### Picking out one of the films that contain strontium by its work function

We're looking among 10 films that contain strontium for one with a work function of 1.81 eV, to within 0.05 eV. We work through them one by one, using revPBE in SIESTA 5.4.2. The table below collects the mean nearest-neighbour distance of the candidates, as found in earlier calculations.

| candidate | crystal structure | film | mean nearest-neighbour distance (Å) |
|---|---|---|---|
| BaSrIrO4(001) | – | 13 Å, Sr at the surface | 2.2279 |
| Ba3SrCa(100) | – | 11 Å, Ca at the surface | 4.0413 |
| SrLa(11-20) | – | 12 Å, Sr at the surface | 3.7900 |
| BaSr2La3(11-20) | – | 12 Å, Ba at the surface | 3.7876 |
| NaSr2La3(11-20) | – | 12 Å, Na at the surface | 3.5915 |
| CsBa3Sr(100) | – | 11 Å, Cs at the surface | 4.1952 |
| Ba4Sr(100) | – | 11 Å, Ba at the surface | 4.1266 |
| Ba3SrLa(100) | – | 11 Å, La at the surface | 3.9948 |
| Sr2VO4(001) | I4/mmm | 12.8 Å | 2.1432 |
| Sr2CaLa3(11-20) | – | 12 Å, Ca at the surface | 3.7426 |

Earlier results for films that contain strontium show that those with a larger mean nearest-neighbour distance mostly have a smaller work function. We can use that to guide the choice. Starting with SrLa(11-20), the result is 1.22 eV. This is too low. A crystal with a smaller mean nearest-neighbour distance is next. This is BaSrIrO4(001), with a mean nearest-neighbour distance of 2.2279 Å. It gives 1.99 eV. Since the result is above the target, we pick NaSr2La3(11-20) with its larger mean nearest-neighbour distance of 3.5915 Å. That gives 1.84 eV. This one meets the target of 1.81 eV within the tolerance, which makes it the crystal we were after.